The task is to determine the thickness of a film with (010) faces that brings the ionisation energy of Al4Sb2AsP (Cm) to 5.863 eV, allowing a deviation of 0.020 eV. Each run is an HSE06 calculation in VASP 6.6.1. Consider only 4.1, 6.2, 8.3 and 10.4 Å, since runs at any other setting are not possible here.

At 6.2 Å, the calculation yields 5.626 eV. The first value lies below the target. A second run at 8.3 Å is needed to find the direction, and it yields 5.594 eV.

The previous change went the wrong way. Going to the other side, at 4.1 Å, gives 5.871 eV. The tolerance is satisfied, and the search is complete.

The runs described above are listed below in the order in which they were made.

```
thickness (Å)  ionisation energy (eV)
6.2                             5.626
8.3                             5.594
4.1                             5.871
```